The biaxial strain in the (010) plane at which TiO2 (Pbca) reaches a target in-plane stress

The aim is to find the biaxial strain in the (010) plane at which the in-plane stress of TiO2 (Pbca) reaches -2.263 GPa, to within 0.400 GPa. This is determined from calculations with MACE-MPA-0+D3(BJ) in MACE 0.3.16. Runs can be carried out at -1.6, -0.8, +0.8 and +1.6 %, and nowhere in between.

At -1.6 %, the first calculation gives -4.213 GPa. At this stage the result is too low. It is known that more stretching needs more tensile stress, so the search moved to -0.8 %, which gave -2.095 GPa. As this is within the tolerance around the target, the search ends.